**Finding the biaxial strain in the (001) plane that gives Mg2P2O7 (C2/m) a chosen strain normal to the plane**

For Mg2P2O7 (C2/m), we look for the biaxial strain in the (001) plane at which the strain normal to the plane comes to 0.68 %, within 0.10 %. Each run is a calculation with MACE-MPA-0 in MACE 0.3.16. Calculations are available only at the following settings: -1.6, -0.8, +0.8 and +1.6 %.

We start at +1.6 % and obtain -1.33 %. The value so far is too low. Since a crystal that is stretched in a plane usually gets thinner across it, the next setting should lie on the side this indicates, so we try +0.8 %. It gives -0.67 %.

Taking the last two runs and joining them with a straight line, we expect the target at roughly -0.84 %. The closest available setting, -0.8 %, gives 0.67 %. The search therefore ends after three runs, since the result is within the tolerance.